Adjusting strain along [001] under uniaxial stress to reach a chosen uniaxial stress in YNi2Si2 (I4/mmm)

Goal for YNi2Si2 (I4/mmm): find the strain along [001] under uniaxial stress that gives a uniaxial stress of 2.975 GPa, to within 0.300 GPa. Runs are done in the unnamed code at the PBEsol level. The available settings are -2, -1, +1 and +2 %, and no others can be run.

First run at -1 %: -1.685 GPa. So far the value is too low. Known from physics: more stretching needs more tensile stress. Next run uses +2 % and gives 2.922 GPa. That is within the tolerance of the target, so the search stops here.